The aim is to find the share of In replaced by Al at which In4As3P (Pmm2) attains a mean nearest-neighbour distance of 2.6109 Å (tolerance 0.0090 Å). Calculations with PBEsol in SIESTA are used to answer this. Results can be obtained at 0, 25, 50, 75 and 100 %. Intermediate or additional settings are not available.

Starting at 25 %, the value obtained is 2.5174 Å.
This is too low. As a single run does not show which direction to take, a second run is made at 75 %. It gives 2.4416 Å.
The change moved away from the target. The next run is therefore made on the opposite side, at 0 %, and yields 2.6058 Å.
This lies within the tolerance, and the search ends here.